The lattice parameter b of MgSn5O6 (Cm) as a function of pressure

The question is at which pressure the lattice parameter b of MgSn5O6 (Cm) reaches 5.27 Å, within 0.01 Å. Calculations with MACE-MPA-0+D3(BJ) in MACE answer it. Calculations are available only at 0, 5, 10 and 20 GPa, so the answer must be chosen from these settings.

A first calculation at 0 GPa yields 5.41 Å. Because pressure usually shortens the lattice parameters, a value that is too high calls for a move to 5 GPa. That setting gives 5.36 Å. A straight line through the last two runs reaches the target near 14.0 GPa. The nearest available setting, 10 GPa, gives 5.31 Å. A further step in the same direction, to 20 GPa, gives 5.27 Å, the last one having fallen short of the target. With this result inside the tolerance, the search stops.